We looked for the share of C replaced by P that brings the lattice parameter c of TiTa3C3 (R3m) to 31.01 Å (tolerance 0.20 Å), calculating with MACE-MPA-0 in MACE 0.3.16. Only 0, 4.76, 8.33 and 16.67 % can be used as settings for the runs.

The run at 0 % comes out at 30.42 Å.

Starting from an extreme setting gave a value below the target. That leaves only the settings on one side, and 4.76 % comes next, at 30.52 Å.

Right direction, not far enough: the run at 16.67 % yields 31.35 Å.

Linearly, the target should lie near 11.8 %. The closest setting available is 8.33 %, and it gives 30.59 Å.

The target of 31.01 Å is bracketed by 8.33 % and 16.67 %, which sit next to each other among the settings. Neither result is within the tolerance. 16.67 % is the nearer, at 31.35 Å, and a straight line between the two reaches the target at about 12.9 %.